Calculations with PBE, performed in VASP 6.6.1, were used to establish at which share of S replaced by Se the volume per atom of Cu2AuAsS4 (P-42m) came to 23.7 Å³ within a tolerance of 0.2 Å³. Runs were possible only at the following settings: 0, 25, 50, 75 and 100 %.

The initial setting was 25 %, for which 20.9 Å³ was obtained.

The value was below the target. To establish the direction of change, a second run was made at 75 %, and it gave 22.7 Å³.

Since the last step had not gone far enough, the next run was made beyond it, at 100 %, yielding 23.7 Å³.

As this was within the tolerance, the search stopped at that point.